### Searching crystals of space group P3m1 for a target effective electron mass

We look among 13 crystals of space group P3m1 for an effective electron mass of 0.286 mₑ within 0.020 mₑ, calculating one candidate after another with r2SCAN in the unnamed plane-wave code. The geometries come from an earlier relaxation with PBEsol.

Each candidate's band gap, taken from earlier calculations, is listed below.

| candidate | band gap (eV) |
|---|---|
| Sc3GaIn2N6 | 1.259 |
| CdZnS2 | 1.827 |
| HfSiSn2O8 | 3.527 |
| AlGa2BN4 | 3.345 |
| GaAlN2 | 3.214 |
| SiSn2CO8 | 1.890 |
| ScInN2 | 1.155 |
| Pb3TeSeS | 0.683 |
| ZrSiSn2O8 | 3.600 |
| YGa2InN4 | 1.127 |
| In6AsP5 | 0.804 |
| Al2InAsP2 | 1.692 |
| ScAlGaN3 | 3.019 |

Among crystals of space group P3m1, a larger band gap has mostly gone with a larger effective electron mass in earlier results, and the choice follows this.

Start with YGa2InN4: 0.152 mₑ. The result is too low. CdZnS2, with the larger band gap of 1.827 eV, follows and gives 0.188 mₑ. Too low. Next is ScAlGaN3, whose band gap is larger (3.019 eV). Result: 0.257 mₑ. By a straight line through the last two results, the target lies at a band gap of about 3.520 eV, so HfSiSn2O8 (3.527 eV) is next: 0.696 mₑ. A straight line through the last two results puts the target at a band gap of about 3.053 eV. Nearest among those left is GaAlN2 (3.214 eV), which gives 0.254 mₑ. Linear estimate from the last two results: band gap about 3.237 eV. Closest remaining: AlGa2BN4 at 3.345 eV, result 0.305 mₑ. This is the crystal sought. The search took six runs.